# Locating the biaxial strain in the (0001) plane at which CuScO2 (P6_3/mmc) attains a required volume per atom

We sought the biaxial strain in the (0001) plane at which the volume per atom of CuScO2 (P6_3/mmc) reaches 12.54 Å³, within 0.03 Å³, using PBE calculations in VASP. Runs are available at -3, -2, -1 and 0 % and at no other settings.

We began at -1 %, which yields 12.91 Å³. The value obtained so far is too high. Since stretching a crystal usually gives it more volume, the next run was made at -3 %, which gives 12.53 Å³.

As this falls within the tolerance, the search stops, having taken two runs in total. Exactly 12.54 Å³ would be expected near -2.95 %, as estimated by interpolation between the runs.